## Pressure of BN (zinc blende) as a function of biaxial strain in the plane normal to [111]

Calculations with LDA in the unnamed code were used to find the biaxial strain in the plane normal to [111] giving BN (zinc blende) a pressure of −6.59 GPa, within 1.00 GPa. Only the settings -2.5, -1.67, -1.25, -0.42, +0.42, +0.83, +1.25, +1.67, +2.08 and +2.5 % were available for the runs.

At −1.67 %, the first run gave 13.30 GPa. The next setting, +0.42 %, was chosen on the side indicated by the fact that stretching a crystal lowers the pressure in it, as the value so far was too high. It gave −3.04 GPa. The last two runs, joined by a straight line, met the target near +0.87 %. The next run used +0.83 %, as near as was available, and gave −5.90 GPa. That met the target of −6.59 GPa within the tolerance, so the search stopped.